Using r2SCAN in VASP, we search for the biaxial strain in the (001) plane at which the volume per atom of ThLaW2B8 (Amm2) equals 11.203 Å³, give or take 0.030 Å³. Since calculations could be done at -1.5, -0.75, 0, +0.75 and +1.5 % only, the question must be answered among these values.

At +1.5 %, the starting point, the result is 11.732 Å³. The value so far is too high. Since stretching a crystal usually gives it more volume, the next setting to try is +0.75 %, which gives 11.602 Å³. The linear estimate from the last two runs is about -1.55 %. The nearest setting we can use is -1.5 %, giving 11.214 Å³. That is close enough to 11.203 Å³, and the search stops after three runs.